# Setting the biaxial strain in the (010) plane to reach a wanted density for SiGe2Sn (Pmm2)

The task: find the biaxial strain in the (010) plane at which SiGe2Sn (Pmm2) has a density of 4.96 g/cm³, give or take 0.01 g/cm³. Each trial is a PET-OMAD-S calculation run in UPET 0.3.1. For this exercise, a calculation can be done at -3, -2, -1 and 0 %, but not in between or beyond these values.

As a starting point we take 0 %, which gives 4.89 g/cm³. The current value is too low, and stretching a crystal usually lowers its density. Both together point to −2 % as the next setting. Running it gives 5.02 g/cm³. From the last two results, a straight line suggests about −1.1 %. So we try −1 %, the nearest available setting. The result is 4.96 g/cm³. We are within the tolerance now, and the search stops.